The question here is at which share of Si replaced by Ge the lattice parameter b of Li2Si2O5 (Ccc2) reaches 15.1646 Å, within 0.0300 Å. We answer it with LDA calculations in VASP. The available settings are limited to 0, 25, 50, 75 and 100 %.

The first run, at 50 %, gives 14.8792 Å. The result falls short of the target, but one point alone gives no direction. A second run at 75 % yields 15.0264 Å. A straight line through the last two runs reaches the target at about 98 %. The nearest setting available is 100 %, which gives 15.1843 Å. This lies within the tolerance around the target of 15.1646 Å, and the search stops after three runs.